The task is to find, among 15 crystals that contain cobalt, one whose Debye temperature is 462.7 K to within 8.0 K. Each candidate is calculated in turn with MACE-MPA-0 in MACE.

We start from known values. The volume per atom of each candidate has been calculated before, and the table shows the results.

```
candidate            volume per atom (Å³)
Th2CoN3 (Immm)                      14.24
Ta2Co9W (R3m)                       11.99
CoNiPt2Si4 (Pm)                     13.55
Co2Ni3O5 (R-3m)                      9.85
Al2InFe3Co6 (Immm)                  12.22
Co2Ni3Si10 (I4/mmm)                 13.21
CoNi4Cu (Cm)                        11.06
Co8PdRu (P2/m)                      11.80
HfCo6Si2Ge4 (P-6m2)                 12.90
Co3Cu (Pmmm)                        11.22
Co2P (antifluorite)                 11.35
TiCoPt2Si4 (Pm)                     14.47
FeCoNi6 (Pmm2)                      11.04
Al3Co2 (P-3m1)                      13.69
TiCo3Ru3Mo (P4mm)                   13.08
```

For crystals that contain cobalt, earlier results suggest that the Debye temperature tends to be lower when the volume per atom is larger. We let this guide the search.

1. We start with CoNiPt2Si4. The calculation gives 402.7 K.
2. The result is below the target. The next candidate should have a smaller volume per atom, so we take Al2InFe3Co6 (12.22 Å³) and obtain 486.8 K.
3. The linear estimate from the last two results is a volume per atom of about 12.60 Å³. We take HfCo6Si2Ge4, whose volume per atom of 12.90 Å³ is nearest, and obtain 462.9 K.

The result fits the target of 462.7 K, so this is the crystal we wanted. In all, the search took three runs.